Looking through bromine-doped crystals for a target substitution energy

Among 14 bromine-doped crystals, one with a substitution energy of 3.0 eV, within 0.1 eV, is wanted. The calculations are done with PBEsol in VASP 6.6.1, candidate by candidate. Earlier calculations give the distance to the site's neighbours for every candidate, as shown in the following table.

```
candidate   crystal structure                                                                defect  mean distance to neighbours (Å)
MgZnCdS3                 P3m1                                            Br-doped, cell of 24 atoms                           2.7728
VZn2AsO7                   Cm                                            Br-doped, cell of 33 atoms                           2.3807
LaTe                rock salt                                            Br-doped, cell of 32 atoms                           3.1512
HgS               zinc blende                                            Br-doped, cell of 32 atoms                           2.9304
ZnCdSe2                P6_3mc  Br-doped, −1.5% biaxial strain in the (0001) plane, cell of 32 atoms                           2.7271
PtTe2               CdI2 type                                            Br-doped, cell of 27 atoms                           2.7982
Li3PO4                 Pmn2_1                                            Br-doped, cell of 32 atoms                           2.2720
MgHgSe2                P6_3mc                                            Br-doped, cell of 32 atoms                           2.9402
Zn2BeHgTe4               Pmm2                                            Br-doped, cell of 32 atoms                           2.7410
CaCl2                    Pnnm                                            Br-doped, cell of 24 atoms                           2.8417
Cs2AgSbCl6              Fm-3m                                            Br-doped, cell of 30 atoms                           2.7521
AgAuTe4                  P2/c                                            Br-doped, cell of 24 atoms                           2.8568
Cu4SeO                  P-43m                                            Br-doped, cell of 24 atoms                           2.2671
GeSb2Te4                 R-3m                                            Br-doped, cell of 28 atoms                           3.2647
```

We can narrow the search with a trend seen in earlier results for bromine-doped crystals: those with a larger distance to the site's neighbours mostly have a lower substitution energy.

First, we calculate Br-doped HgS. The result is -0.3 eV. Since the result is below the target, we look for a smaller distance to the site's neighbours. Br-doped VZn2AsO7, at 2.3807 Å, gives 3.0 eV. This crystal is the one we were looking for, so the search ends after two runs.